I look for a defect formation energy of 3.850 eV, within 0.200 eV, among 13 point defects in crystals that contain molybdenum. Each candidate is calculated separately with PET-OMAD-S+D3(BJ) in UPET.

Earlier calculations give the maximum shift of a host atom of each candidate:

```json
[
  {"candidate": "W3MoSe6S2", "crystal structure": "P3m1", "defect": "Mo-on-W antisite (site 3 of 3), cell of 36 atoms", "max. shift of a host atom (Å)": 0.01},
  {"candidate": "W2Mo2TeSe7", "crystal structure": "P3m1", "defect": "Se vacancy (site 5 of 7), cell of 35 atoms", "max. shift of a host atom (Å)": 0.05},
  {"candidate": "WMoS4", "crystal structure": "P-6m2", "defect": "S vacancy (next to 3 W), cell of 23 atoms", "max. shift of a host atom (Å)": 0.04},
  {"candidate": "W3MoSe2S6", "crystal structure": "Cm", "defect": "S-on-Se antisite (next to 3 W), cell of 36 atoms", "max. shift of a host atom (Å)": 0.03},
  {"candidate": "MoTeSe", "crystal structure": "P-6m2", "defect": "Te interstitial, cell of 25 atoms", "max. shift of a host atom (Å)": 2.82},
  {"candidate": "WMoSe2S2", "crystal structure": "P3m1", "defect": "Se vacancy (next to 3 W), cell of 23 atoms", "max. shift of a host atom (Å)": 0.04},
  {"candidate": "W3MoS8", "crystal structure": "Imm2", "defect": "S-on-W antisite (site 2 of 2), cell of 24 atoms", "max. shift of a host atom (Å)": 0.05},
  {"candidate": "Mo2TeSe2S", "crystal structure": "P3m1", "defect": "Te interstitial, cell of 25 atoms", "max. shift of a host atom (Å)": 2.74},
  {"candidate": "WMoSe4", "crystal structure": "P-3m1", "defect": "Se-on-W antisite, cell of 36 atoms", "max. shift of a host atom (Å)": 0.15},
  {"candidate": "WMo3S8", "crystal structure": "P-6m2", "defect": "W-on-Mo antisite (site 2 of 2), cell of 48 atoms", "max. shift of a host atom (Å)": 0.00},
  {"candidate": "Mo4Se3S5", "crystal structure": "P3m1", "defect": "Se-on-S antisite (site 5 of 5), cell of 36 atoms", "max. shift of a host atom (Å)": 0.05},
  {"candidate": "W2MoSi6", "crystal structure": "C222", "defect": "W-on-Mo antisite, cell of 36 atoms", "max. shift of a host atom (Å)": 0.01},
  {"candidate": "W2Mo2Se5S3", "crystal structure": "Pm", "defect": "Se vacancy (site 2 of 5), cell of 23 atoms", "max. shift of a host atom (Å)": 0.05}
]
```

Previous results for point defects in crystals that contain molybdenum link maximum shift of a host atom and defect formation energy. Those with a larger maximum shift of a host atom mostly have a higher defect formation energy, and I choose on that basis.

I begin with the Te interstitial in MoTeSe and get a defect formation energy of 4.148 eV.

Too high. Moving to a smaller maximum shift of a host atom, the next choice is the Te interstitial in Mo2TeSe2S (2.74 Å), which yields 3.964 eV.

This crystal meets the target. Done after two runs.